## A target lattice parameter c for Ta3CN2 (Amm2): search over the share of Ta replaced by Nb

For Ta3CN2 (Amm2), a lattice parameter c of 5.2136 Å is wanted, within 0.0020 Å. The share of Ta replaced by Nb that gives it is found from PET-OMat-S calculations in UPET 0.3.1. The runs are limited to 0, 16.7, 50, 83.3 and 100 %.

At 83.3 %, a first value of 5.2352 Å is obtained. Too high a value is obtained. One run does not show the direction. A second run is therefore made at 50 %, with 5.2206 Å. The step went the right way. It fell short, so 0 % is taken next. It gives 5.2028 Å. A straight line through the last two results points to about 30 %. The closest available setting, 16.7 %, gives 5.2140 Å. The result is close enough to 5.2136 Å, and the search is complete.

The runs are collected in the table below. They are given in the order in which they were carried out.

<table>
<tr><th>share replaced (%)</th><th>c (Å)</th></tr>
<tr><td>83.3</td><td>5.2352</td></tr>
<tr><td>50</td><td>5.2206</td></tr>
<tr><td>0</td><td>5.2028</td></tr>
<tr><td>16.7</td><td>5.2140</td></tr>
</table>